Finding the strain along [100] under uniaxial stress that gives Si3Ge2SnC2 (Cm) the wanted density

The target is a density of 4.49 g/cm³ for Si3Ge2SnC2 (Cm), within 0.01 g/cm³, and the setting to be found is the strain along [100] under uniaxial stress. All runs use PET-OMat-S in UPET. Calculations can be run only at the following settings: -2, -1, 0, +1 and +2 %.

A first run at 0 % gives 4.56 g/cm³. With the result too high, the choice of the next setting follows from the fact that stretching a crystal usually lowers its density. Running +1 % gives 4.53 g/cm³. From the last two runs, a linear estimate places the target near +2.3 %. The run at +2 %, the nearest available setting, gives 4.50 g/cm³. The value falls within the tolerance of the target, which completes the search in three runs.

A complete record of the runs, kept in the order in which they were made, is given below.

```
strain (%)  density (g/cm³)
0                      4.56
1                      4.53
2                      4.50
```